Our aim is a Fermi velocity of 9.583 ×10⁵ m/s for In2CuAg (Pmm2), within 0.030 ×10⁵ m/s. The setting to vary is the pressure, and each run is an LDA calculation in CP2K. Runs can be done at 0, 4, 8 and 16 GPa, but not at any setting in between or beyond.

A first calculation at 0 GPa yields 9.301 ×10⁵ m/s. The value from the first run, taken at one end of the settings, is too low. Settings on one side are all that is left to try. Next comes 8 GPa, giving 9.699 ×10⁵ m/s.

Drawing a straight line through the last two points puts the target near 5.7 GPa, so we run at 4 GPa, the closest setting available, and get 9.595 ×10⁵ m/s. This lies within the tolerance, and we stop here after three runs.